Which of 12 films with (11-20) faces that contain sulfur has an ionisation energy of 4.76 eV, within 0.09 eV? The ionisation energy is calculated with r2SCAN in VASP, one candidate at a time. The crystal structures had been relaxed beforehand with a different method, PBEsol.

From earlier calculations, the candidates have the following values of band gap.

| candidate | crystal structure | film | band gap (eV) |
|---|---|---|---|
| SnPbSeS(11-20) | R3m | 4.2 Å | 1.60 |
| Mg3Te2S(11-20) | P3m1 | 10.9 Å | 2.84 |
| Pb5Se2S3(11-20) | R-3m | 8.5 Å | 1.47 |
| Sn2SeS(11-20) | R-3m | 4.1 Å | 1.50 |
| MgSnCS(11-20) | R3m | 5.7 Å | 0.26 |
| MgCdSeS(11-20) | – | 8 Å, Se at the surface | 2.55 |
| Hg5Se4S(11-20) | R3m | 6.5 Å | 0.97 |
| CdS(11-20) | wurtzite | 8.2 Å | 2.34 |
| YCuSO(11-20) | R3m | 11.4 Å | 1.83 |
| Ge4SnTe4S(11-20) | R3m | 6.3 Å | 0.54 |
| Mg2SeS(11-20) | R-3m | 7.5 Å | 2.09 |
| Zn3CdHgS5(11-20) | R3m | 5.9 Å | 2.16 |

The choice is guided by earlier results for films with (11-20) faces that contain sulfur: in these, a larger band gap mostly accompanies a higher ionisation energy.

Starting with SnPbSeS(11-20), the result is 4.88 eV. The value lies above the target. The next candidate has a smaller band gap: Sn2SeS(11-20), at 1.50 eV, which gives 5.06 eV. Contrary to expectation, the result for Sn2SeS(11-20) moved away from the target. This shows that the band gap alone is not decisive. The search proceeds. As the value is above the target, Pb5Se2S3(11-20) is tried next, having a smaller band gap (1.47 eV). It yields 4.79 eV. The crystal therefore meets the requirement, and the search stops after three runs.